The biaxial strain in the (0001) plane that gives SnS2 (CdI2 type) a chosen band gap

Runs with PBEsol+D3 in GPAW search for the biaxial strain in the (0001) plane that brings the band gap of SnS2 (CdI2 type) to 0.908 eV, within 0.010 eV. The available settings are -0.8, 0, +0.8 and +1.6 %, and nothing in between can be run.

Starting at 0 % yields 1.106 eV.

Above target. A second run at -0.8 % is needed to see the direction, and it gives 1.197 eV.

From the last two runs, a linear estimate gives roughly +1.74 %. +1.6 % is the nearest setting on offer, and it yields 0.910 eV.

Here the search ends, since the result is within the tolerance.